# Finding the share of S replaced by Te that gives GaCuS2 (I-42d) a set volume per atom

The volume per atom of GaCuS2 (I-42d) depends on the share of S replaced by Te. We look for the setting that gives 23.7 Å³, within 0.5 Å³. Each run uses PET-MAD-S 1.6 in UPET 0.3.1. Our data set gives results at 0, 25, 50, 75 and 100 % only.

The first run, at 25 %, gives 20.6 Å³. Too low. To find the direction we need a second point. At 0 % the result is 18.6 Å³.

The linear estimate from the last two runs is about 64 %. The nearest setting we can use is 75 %. The result is 25.0 Å³. A straight line through the last two runs reaches the target at about 60 %. The nearest available setting is 50 %. It gives 22.7 Å³. We find no suitable setting. The target of 23.7 Å³ falls between the results for the neighbouring settings 50 % and 75 %. Both lie outside the tolerance. Of the two, 50 % comes closest with 22.7 Å³. Interpolating in a straight line, we estimate the target at about 61 %.

Each run from the steps above has one row in the table. The rows follow the order of the runs.

| share replaced (%) | volume per atom (Å³) |
|---|---|
| 25 | 20.6 |
| 0 | 18.6 |
| 75 | 25.0 |
| 50 | 22.7 |